Among 11 crystals of 5 elements, I searched for one whose minimum direct gap is 1.89 eV to within 0.20 eV. Each candidate was calculated separately with PBE0@PBE in GPAW. All structures used here had first been relaxed with r2SCAN.

The candidates and their known mean atomic mass are as follows.

| candidate | mean atomic mass (u) |
|---|---|
| BaCaZrHfO6 (I-4) | 54 |
| SnP2H5CI3 (Amm2) | 48 |
| Li4Cd2GeSnS8 (Pm) | 44 |
| KPH2SO3 (Cm) | 19 |
| MgZn2CdSi2O8 (C2) | 32 |
| Cs2SnI4BrCl (I4mm) | 112 |
| NaSrHfNbO6 (F-43m) | 48 |
| HfSiGe2Sn4O16 (Fmmm) | 45 |
| BaSrZrPbO6 (F-43m) | 62 |
| Ge2Sn6Te2Se5S (Pm) | 96 |
| ZrSi3GeSnN8 (R3m) | 34 |

Earlier results for crystals of 5 elements show that those with a higher mean atomic mass mostly have a smaller minimum direct gap. I use this to guide the choice.

I started with MgZn2CdSi2O8 and obtained 5.22 eV.

The result is above the target. Next came Ge2Sn6Te2Se5S, with a higher mean atomic mass of 96 u, which gave 1.96 eV.

With this result inside the tolerance, I have found the crystal, after two runs.